Picking a crystal by its density of states near the Fermi level among films that contain tungsten

Here's the question. We have 13 films that contain tungsten. Which one has a density of states near the Fermi level of 0.687 states/eV per atom, within 0.040 states/eV per atom? We calculate the density of states near the Fermi level with PBE in GPAW, one candidate at a time.

First, the mean nearest-neighbour distance of each candidate. These come from earlier calculations.

| candidate | crystal structure | film | mean nearest-neighbour distance (Å) |
|---|---|---|---|
| W2B(101) | I4/mcm | 3.6 Å | 2.17 |
| W2Mo(110) | C2/m | 9.0 Å | 2.64 |
| WMoSi2Ge2(110) | C2/m | 9.1 Å | 2.59 |
| Ta3Nb2W5(010) | – | 12 Å, Nb at the surface | 2.76 |
| NbW(001) | P2_1/m | 5.3 Å | 2.55 |
| K2WCl6(111) | Fm-3m | 11.5 Å | 2.61 |
| WSi2(110) | I4/mmm | 11.4 Å | 2.55 |
| WN(11-20) | – | 7 Å, W at the surface | 2.14 |
| TiTa4WC6(010) | C2/m | 9.4 Å | 2.14 |
| WMo(100) | Cmmm | 7.9 Å | 2.66 |
| W5Mo2(001) | C2/m | 10.5 Å | 2.64 |
| W2SO3(100) | – | 10 Å, S at the surface | 2.01 |
| WMoSi4(110) | Cmme | 5.9 Å | 2.44 |

Earlier results on films that contain tungsten tell us something. Mean nearest-neighbour distances and densities of states near the Fermi level mostly rise together there. A larger mean nearest-neighbour distance points to a higher density of states near the Fermi level. That guides the search. For Ta3Nb2W5(010), the density of states near the Fermi level is 0.808 states/eV per atom. That's our starting point. Above target. Next is WMo(100), whose mean nearest-neighbour distance is smaller, at 2.66 Å. We get 1.343 states/eV per atom. That's the wrong way for WMo(100), even though the rule of thumb said otherwise. So the mean nearest-neighbour distance isn't everything. The search goes on. Since the value is too high, the next choice is W2B(101), whose mean nearest-neighbour distance is smaller at 2.17 Å. The result is 0.709 states/eV per atom. This crystal fits. The search ends here.